## Searching crystals of space group P1 that contain oxygen for a given band gap

Using HSE06@PBE in GPAW, I calculate the band gap of 8 crystals of space group P1 that contain oxygen one by one until one comes to 6.437 eV, within 0.200 eV. Before these calculations, I relaxed the crystal structures with a different method, PBE.

Below is the mean atomic mass of all candidates, known before the search.

```
candidate,mean atomic mass (u)
ZrSi2SnO8,32.84
BaSr3In4O10,56.64
Li2Al2Si3GeO12,20.84
AlIn5WO12,51.42
Al5In3O12,33.57
AlInP6O18,23.68
WO3,57.96
Ca4Zr4S11O,44.69
```

In earlier results for crystals of space group P1 that contain oxygen, the mean atomic mass and the band gap mostly move in opposite directions: a higher mean atomic mass usually means a smaller band gap. I let this guide the search.

1. The first candidate is Al5In3O12, and its band gap comes out as 4.271 eV.
2. I need a higher value, so I go to a crystal with a lower mean atomic mass. For Li2Al2Si3GeO12, with 20.84 u, I get 6.417 eV.

That fits 6.437 eV within the tolerance, and the search ends after two runs.